Goal: a minimum direct gap of 1.92 eV, within 0.06 eV, among 9 crystals of space group P-3m1 that contain selenium. Method: HSE06 in VASP 6.6.1, applied to one candidate after another. The geometries come from an earlier relaxation with PBE. Each candidate's mean atomic mass is known in advance, as follows:

| candidate | mean atomic mass (u) |
|---|---|
| Ge2PbSe3 | 98.23 |
| AlInCu2Se4 | 73.10 |
| Mg2GeSe3 | 59.69 |
| Mg2PbSe3 | 82.12 |
| SnPb2Se3 | 128.34 |
| SnPb2Te2Se | 144.55 |
| Cd2PbSe3 | 111.49 |
| Mg2CdSe3 | 66.32 |
| Sn2PbSe3 | 113.59 |

Earlier results on crystals of space group P-3m1 that contain selenium help here. Where the mean atomic mass is higher, the minimum direct gap is mostly smaller. The next candidate is chosen on this basis.

1. We start with Mg2CdSe3. The result is 2.43 eV.
2. Above the target, so we move to a higher mean atomic mass. Mg2PbSe3 (82.12 u) yields 1.91 eV.

This is the crystal we were looking for. Its result matches the target, 1.92 eV.